At what strain along [001] under uniaxial stress does Sn (diamond) reach a volume per atom of 34.713 Å³, to within 0.010 Å³? Calculations with PBEsol in Quantum ESPRESSO 7.5 answer this. Any answer must be taken from the settings that can actually be run, which are -0.8, 0, +0.8 and +1.6 %.

We start at 0 %, which gives 34.792 Å³.

So far the result is too high, and we know that stretching a crystal usually gives it more volume. That points to -0.8 % as the next setting. It gives 34.710 Å³.

This meets the target of 34.713 Å³ within the tolerance, so no further runs are needed.

An interpolation between the runs puts exactly 34.713 Å³ at roughly -0.771 %.